This study searches among 10 films that contain antimony for one with an ionisation energy of 4.941 eV, to within 0.040 eV, calculating candidates one by one with HSE06@PBE in GPAW. The crystal structures used here had been relaxed beforehand with PBE.

The table below gives the band gap of each candidate, taken from earlier calculations.

| candidate | crystal structure | film | band gap (eV) |
|---|---|---|---|
| AlGa2Sb2As(010) | – | 9 Å, As at the surface | 1.31 |
| KSbSe2(001) | P2/c | 12.5 Å | 1.68 |
| In2SbP(110) | – | 8 Å, Sb at the surface | 1.19 |
| Ga3SbP2(110) | – | 12 Å, Sb at the surface | 0.80 |
| Ga3SbAsP(100) | Imm2 | 8.2 Å | 1.25 |
| AlSb(10-10) | wurtzite | 7.6 Å | 1.69 |
| PbSbBrO2(100) | I4mm | 3.9 Å | 3.52 |
| Ga5SbP4(100) | Imm2 | 6.0 Å | 0.99 |
| InSb(110) | – | 12 Å, Sb at the surface | 0.90 |
| Al2GaSb3(010) | Imm2 | 19.8 Å | 1.15 |

Earlier results for films that contain antimony show that those with a larger band gap mostly have a higher ionisation energy. This trend guides the choice of the next candidate.

For PbSbBrO2(100), the first candidate, the result is 6.439 eV. To bring the value down toward the target, we move to a smaller band gap with AlGa2Sb2As(010), whose band gap is 1.31 eV. Its result is 4.969 eV. This crystal meets the requirement, and the search is complete after two runs.